At which share of Se replaced by S does the density of HgSe (wurtzite) reach 7.945 g/cm³, within 0.020 g/cm³? I answer this with PBEsol calculations in the unnamed code. Runs are available at 0, 25, 50, 75 and 100 % and at no other settings.

I start at 0 % and obtain 8.041 g/cm³.

My first run used the setting at one end of the range, and its result came out too high. That leaves only settings on one side, so I ran 25 % next, which gives 7.954 g/cm³.

This result lies within the tolerance of the target, and I stop after two runs.